At which biaxial strain in the (001) plane does the strain normal to the plane of ZrNbO4 (P-4m2) reach −0.427 %, within 0.080 %? Calculations with PET-MAD-S 1.6 in UPET answer this. The data set covers -1.5, -0.75, +0.75 and +1.5 % and no other settings.

The first run, at −0.75 %, gives 0.380 %. Because a crystal that is stretched in a plane usually gets thinner across it, a value that is too high calls for a move to +1.5 %. The run with +1.5 % gives −0.727 %.

Drawing a straight line through the last two results puts the target near +0.89 %. The closest setting we can use is +0.75 %. The result is −0.376 %. That is within the tolerance. In total the search took three runs.